## The density of NbRu3O8 (R-3) as a function of the strain along [1-100] under uniaxial stress

We want to find the strain along [1-100] under uniaxial stress at which the density of NbRu3O8 (R-3) reaches 7.343 g/cm³, within 0.005 g/cm³. To answer this, we run PBE calculations in VASP. The settings open to us are limited to -3.6, -2.4, -1.2 and 0 %, so only these can be considered.

Our starting point is 0 %. There the result is 7.247 g/cm³. The result is too low. Physics helps with the next choice here: stretching a crystal usually lowers its density. Following this, we move to -1.2 %, which gives 7.279 g/cm³.

By a linear estimate through the last two runs, the target lies near -3.6 %. The run at -3.6 %, the nearest available setting, gives 7.343 g/cm³. This value is close enough to the target, so the search is finished.